Our goal was a minimum direct gap of 0.92 eV, within 0.01 eV, for Sn4SeS7 (Pm). The question was which strain along [100] under uniaxial stress gave this, and we found out by calculation with PBE+D3(BJ) in VASP. We restricted ourselves to -3, -1.5, 0, +1.5 and +3 %, because no calculations could be carried out at any other setting.

The first run, at -1.5 %, gave 0.82 eV.

The result was too low. With only one point we could not know which way to go, so a second run at -3 % followed. It gave 0.70 eV.

From the last two points, a straight line gave about -0.2 % for the target. The nearest available setting was 0 %. It gave 0.87 eV.

The last two runs defined a straight line, which met the target at about +0.9 %. We chose +1.5 % as the nearest setting, and it gave 0.92 eV.

This met the target of 0.92 eV within the tolerance, so we stopped.